Searching crystals of the CsCl type that contain gold for a chosen lattice parameter a

In this example, the question is which of 9 crystals of the CsCl type that contain gold has a lattice parameter a of 3.293 Å, within 0.010 Å. We calculate the lattice parameter a for one candidate at a time, using LDA in SIESTA 5.4.2.

We already know the mean atomic mass of all candidates. It is listed below.

\begin{tabular}{lr}
\hline
candidate & mean atomic mass (u) \\
\hline
LiAu & 102.0 \\
MgAu & 110.6 \\
AuW & 190.4 \\
AlAu & 112.0 \\
BeAu & 103.0 \\
AuSn & 157.8 \\
AuMo & 146.5 \\
MnAu & 126.0 \\
ZnAu & 131.2 \\
\hline
\end{tabular}

Among crystals of the CsCl type that contain gold, those with a higher mean atomic mass have mostly shown a larger lattice parameter a in earlier results. That rule guides the choice here.

Starting with AuSn, the calculation yields 3.454 Å.

Because the result is too high, we choose MnAu, whose mean atomic mass of 126.0 u is lower. Its result is 3.124 Å.

Using a straight line through the two latest results, the estimate is a mean atomic mass of about 142.3 u. Of the candidates left, AuMo (146.5 u) is closest, and its result is 3.175 Å.

After three runs, it is time to take stock. The rule behind the search, together with the results we have, places the wanted mean atomic mass between 146.5 u and 157.8 u. No candidate that is still untried lies in that range. Of everything computed, AuMo came nearest, at 3.175 Å.